Target: a mean nearest-neighbour distance of 1.915 Å for TiB2 (P6/mmm), within 0.003 Å, to be reached by adjusting the biaxial strain in the (11-20) plane. Runs use PBEsol in VASP. Possible settings: -3, -2, -1 and 0 % only.

Starting at 0 %: 1.949 Å. Current result too high, and stretching a crystal usually moves its atoms apart, so the search moves to -2 %. Result: 1.913 Å. Target reached within the tolerance after two runs, so no further runs are needed. By interpolation between the runs, the setting for exactly 1.915 Å is about -1.89 %.